The task: find one of 10 crystals of two elements whose bulk modulus is 80.2 GPa, within 6.0 GPa. We calculate candidates one by one with rSCAN in GPAW 26.7.0.

We already know the volume per atom of every candidate from earlier calculations. Here they are.

| candidate | structure | volume per atom (Å³) |
|---|---|---|
| BaCl2 | fluorite | 33.1 |
| RbBr | rock salt | 41.3 |
| CuBr | zinc blende | 22.8 |
| InP | zinc blende | 25.6 |
| BaTe | rock salt | 44.3 |
| AlN | rock salt | 8.2 |
| GaP | R-3m | 20.6 |
| BaS | rock salt | 33.3 |
| BaO | rock salt | 21.5 |
| AlNi | CsCl type | 11.7 |

For crystals of two elements, earlier results link the two properties: when the volume per atom is larger, the bulk modulus is mostly lower. We choose candidates with this in mind.

The first candidate is AlNi. Its bulk modulus comes out as 176.2 GPa. Above the target. Next comes InP, with a larger volume per atom of 25.6 Å³. It gives 68.6 GPa. The linear estimate gives a volume per atom of about 24.1 Å³. Of the crystals left, CuBr lies nearest, at 22.8 Å³. We get 49.3 GPa. Against expectation, CuBr takes us further from the target. Other factors besides the volume per atom matter. We keep searching. We need a higher value, so we move to a smaller volume per atom. GaP has 20.6 Å³ and gives 83.6 GPa. This crystal fits the target of 80.2 GPa. We end the search here.